Calculations with LDA in CP2K 2026.2 are used to determine the biaxial strain in the (001) plane at which SiGe (zinc blende) has a volume per atom of 20.44 Å³, within 0.03 Å³. Because the runs were restricted to -1, -0.5, 0, +0.5 and +1 %, intermediate settings are not considered here.

A first calculation is made at 0 % and gives 20.59 Å³.

Given that stretching a crystal usually gives it more volume, and that the present value is too high, the setting −0.5 % follows. Its result is 20.46 Å³. This lies within the tolerance, and the search ends.